The task was to find the biaxial strain in the (001) plane at which the in-plane stress of Si5GeN8 (I-4) reached 4.97 GPa, within 1.00 GPa. This was answered with calculations using PBE in VASP 6.6.1. Runs were limited to -3, -1.5, +1.5 and +3 %, and the answer was sought among these settings only.

Starting at +3 %, the calculation returned 10.39 GPa.

Because more stretching needs more tensile stress, a value that was too high pointed towards -1.5 %. The run at -1.5 % gave -5.09 GPa.

A straight line through the last two runs reached the target at about +1.4 %. The nearest available setting was +1.5 %, which gave 5.19 GPa.

This met the requirement, and no further runs were made.